The substitution energy was to come to 1.10 eV, within 0.07 eV, for one of 13 lead-doped crystals. The candidates were calculated singly with PBE in GPAW 26.7.0. The table below lists the distance to the site's neighbours of each candidate, taken from earlier calculations.

```
candidate,crystal structure,defect,mean distance to neighbours (Å)
AlNiCuAg,F-43m,"Pb-doped, cell of 32 atoms",2.7490
GaInS3,Cm,"Pb-doped, cell of 30 atoms",2.6629
AlInCu2S4,I-4,"Pb-doped, cell of 32 atoms",2.7928
Al3Ag,C2/m,"Pb-doped, cell of 36 atoms",3.0342
SiSnC2,I-42d,"Pb-doped, cell of 32 atoms",2.2620
SiGe,R3m,"Pb-doped, cell of 42 atoms",2.6360
PdBi,NiAs type,"Pb-doped, cell of 32 atoms",2.8863
InCuSeS,R3m,"Pb-doped, cell of 28 atoms",2.9034
Al2In3As3P2,R3m,"Pb-doped, cell of 30 atoms",2.7333
Al3CuRu,I4mm,"Pb-doped, cell of 25 atoms",2.8427
YAl2,cubic Laves,"Pb-doped, cell of 24 atoms",2.9354
AuPtSn4,R-3m,"Pb-doped, cell of 24 atoms",3.1830
Hf2Al3Cu,R-3m,"Pb-doped, cell of 24 atoms",2.7597
```

The candidates were ordered using earlier results for lead-doped crystals: in those, a larger distance to the site's neighbours mostly meant a lower substitution energy.

The calculation for Pb-doped SiSnC2, taken first, gave 1.42 eV. The result was too high. Next came Pb-doped SiGe, with a larger distance to the site's neighbours of 2.6360 Å, which gave 1.15 eV. This crystal met the target within the tolerance, so the search ended here.